A search among crystals that contain oxygen for a given Young's modulus

Which of 14 crystals that contain oxygen has a Young's modulus of 100 GPa, to within 10 GPa? To answer this, candidates are calculated one after another with PBEsol, using VASP. Earlier calculations give the following values of the formation energy for the candidates.

```
candidate    structure  formation energy (eV/atom)
CdSnO3             R3c                       -1.50
YMgNO           P4/mmm                       -2.20
Cs2HgO2         I4/mmm                       -1.09
RbO2            I4/mmm                       -0.86
Sc2AsO            R-3m                       -2.04
Ti2ZnCdO6           R3                       -2.42
MgZn2CdO4        I-42m                       -1.66
Ce3InO           Pm-3m                       -1.34
SrZrTeO2        P4/mmm                       -2.25
MgAl4PbO8        F-43m                       -2.65
Mg3Pb2As2O2     I4/mmm                       -0.98
Mg3ZnGe2O8       P-3m1                       -2.16
SrZrAl2O6       P4/mmm                       -3.07
Mg3ZnO4             Cm                       -2.43
```

Among crystals that contain oxygen, earlier results indicate that a higher formation energy mostly goes with a lower Young's modulus. The selection of candidates is guided accordingly.

The first candidate is Cs2HgO2, whose Young's modulus comes out as 26 GPa.

The result lies below the target. Accordingly, MgZn2CdO4 was selected, whose formation energy of -1.66 eV/atom is lower. Its calculation yielded 92 GPa.

This crystal meets the requirement, and the search is accordingly closed.